## Screening crystals that contain yttrium for a chosen value of density of states near the Fermi level

Among 10 crystals that contain yttrium, we look for one whose density of states near the Fermi level is 0.244 states/eV per atom, allowing 0.040 states/eV per atom. Each candidate's density of states near the Fermi level is calculated in turn using WC in FLEUR MaX-R8.1. The crystal structures had been relaxed beforehand with a different method, r2SCAN. The table below gives the mean atomic mass of each candidate, which is already known.

| candidate | structure | mean atomic mass (u) |
|---|---|---|
| YRh2Ge2 | I4/mmm | 88.00 |
| YHfN2 | R-3m | 73.85 |
| YH2 | fluorite | 30.31 |
| YPdSn | half-Heusler | 104.68 |
| YNbCoAu | Amm2 | 109.43 |
| YHg | CsCl type | 144.75 |
| YIr5 | P6/mmm | 175.00 |
| YPd3 | Cu3Au type | 102.04 |
| YAl3 | Cu3Au type | 42.46 |
| YTlAu2 | Heusler | 171.81 |

Since earlier results for crystals that contain yttrium show that a higher mean atomic mass mostly comes with a higher density of states near the Fermi level, we choose the next candidate with this in mind.

The first candidate is YNbCoAu, whose density of states near the Fermi level comes out at 0.530 states/eV per atom. Since the result is above the target, we turn to a crystal with a lower mean atomic mass, namely YHfN2 (73.85 u). It gives 0.222 states/eV per atom. This is the crystal we were looking for, so the search ends here after two runs.